Calculations with MACE-MPA-0 in MACE were used to find the biaxial strain in the (001) plane at which the density of NiRu3 (Pmmm) came to 11.17 g/cm³, to within 0.02 g/cm³. Runs were available for -1, 0, +1 and +2 %, and only for these.

The search began at 0 %, which gave 11.33 g/cm³. The result up to this point was too high, and stretching a crystal usually lowers its density. The search accordingly moved to +2 %, where the value was 11.03 g/cm³. The straight line through the last two points crossed the target at about +1.1 %. At +1 %, the nearest setting, the result was 11.18 g/cm³. The search ended here, since the result was within the tolerance.